The question is which of 9 crystals that contain arsenic has a mean nearest-neighbour distance of 2.37 Å, within 0.03 Å. The mean nearest-neighbour distance is calculated with rev-vdW-DF2 in VASP, one candidate at a time.

The mean atomic mass of each candidate is already known and is listed below.

```
candidate,mean atomic mass (u)
As2TeO2 (R3m),62
InSbAsP (R3m),86
CrAsSe3 (C2/m),73
Ga3B3As2N4 (P-6m2),37
Ti2SbAsTe5 (P3m1),103
Sb3As5Se12 (Pm),84
As2Te2S (Cm),87
HgAsI2N (Amm2),109
Al2Ga2AsN3 (P3m1),39
```

In crystals that contain arsenic, as earlier results show, the mean nearest-neighbour distance mostly rises with the mean atomic mass, being larger where the mean atomic mass is higher, and the choice follows this.

The first candidate is Sb3As5Se12, with a mean nearest-neighbour distance of 2.56 Å.

Too high. Moving to a lower mean atomic mass, the next candidate is CrAsSe3 (73 u), which gives 2.52 Å.

Since the result lies above the target, the next candidate should have a lower mean atomic mass. The choice is As2TeO2 (62 u), giving 2.37 Å.

This crystal is therefore the one sought, found after three runs.